We wish to determine the pressure that brings the density of states near the Fermi level of Re2Mo2Se7S (P3m1) to 0.49 states/eV per atom, to within 0.01 states/eV per atom. The calculations are made in Quantum ESPRESSO 7.5 with rev-vdW-DF2. The available settings are limited to 0, 2, 4 and 6 GPa, and the answer must be sought among these.

We begin at 0 GPa and obtain 0.58 states/eV per atom. Since the first run sat at the edge of the available settings and its value was too high, the remaining settings all lie on one side. Of these, 2 GPa is tried next and gives 0.55 states/eV per atom. A straight line through the last two results reaches the target at about 6.0 GPa. The nearest available setting is 6 GPa, which gives 0.49 states/eV per atom. The value agrees with the target of 0.49 states/eV per atom within the tolerance, which concludes the search after three runs.